Finding a target band gap among crystals of space group P1 that contain chlorine

Question: which of 8 crystals of space group P1 that contain chlorine has a band gap of 4.54 eV, within 0.06 eV? Band gap was calculated one candidate at a time with HSE06@PBE in GPAW. Before these calculations, all crystal structures were relaxed with PBE+D3(BJ).

Candidates with their known mean atomic mass:

```
candidate,mean atomic mass (u)
Zr2Br3Cl5,59.94
ZrHfBr2Cl6,64.22
Zr2Br7Cl,77.72
ZrBr3Cl,73.28
YTaBr7Cl,86.46
ZrHfBr7Cl,86.45
YTaBr2Cl6,64.24
ZrHfBr3Cl5,68.67
```

Among crystals of space group P1 that contain chlorine, a higher mean atomic mass has mostly gone with a smaller band gap in earlier results, so the search uses that.

YTaBr2Cl6 first: 2.99 eV. Too low. Moving to a lower mean atomic mass, I ran Zr2Br3Cl5 (mean atomic mass 59.94 u) and got 4.52 eV. That is close enough to 4.54 eV to be within the tolerance, so this crystal is the one sought.